The band gap of CuPN2 (I-42d) as a function of biaxial strain in the (110) plane: locating the target

For CuPN2 (I-42d), we are looking for the biaxial strain in the (110) plane that gives a band gap of 1.84 eV within 0.01 eV. Each run is an LDA calculation in CP2K 2026.2. Only -2.4, -1.6, -0.8 and 0 % are open to us as settings for the runs.

Starting from 0 %, we get 1.87 eV. A value that is too high from the very end of the range narrows things down to one side. Our next run therefore used -0.8 %, and it returned 1.84 eV. At -0.8 % we get 1.84 eV, close enough to 1.84 eV, and the search ends after two runs.